### The mean nearest-neighbour distance of MgO (P6_3/mmc) as a function of thickness of a film with (11-20) faces

The aim is to determine at which thickness of a film with (11-20) faces the mean nearest-neighbour distance of MgO (P6_3/mmc) reaches 2.002 Å, within 0.002 Å. This is addressed with calculations at the PBE level in VASP. Calculations are available only at 3.5, 5.3, 7 and 8.8 Å.

At 3.5 Å, the starting point, the calculation gives 1.970 Å. A value that is too low at the very edge of the range leaves only one direction open. Accordingly, 5.3 Å is tried next, with a result of 1.992 Å. The result approached the target without reaching it, so the search continues in the same direction. At 7 Å the value is 1.994 Å. Since the previous step went the right way but fell short, the next setting lies further on, at 8.8 Å. It gives 2.002 Å. This satisfies the tolerance. The search therefore ends, having required four runs in total.